At which pressure does the volume per atom of GaCdCuO3 (P3m1) come to 11.01 Å³, within 0.04 Å³? I answered this with AM05+U calculations in VASP 6.6.1. The settings are limited to 0, 4, 8 and 12 GPa, so any run has to use one of them.

At 12 GPa, the first run gave 10.21 Å³.

The value so far is too low. Since pressure lowers the volume per atom, I moved to 4 GPa, which gave 10.70 Å³.

A straight line through the last two runs reaches the target at about -1.1 GPa. The nearest setting available is 0 GPa, and it gave 11.01 Å³.

Since this lies within the tolerance, no further runs were needed. The search took three runs in total.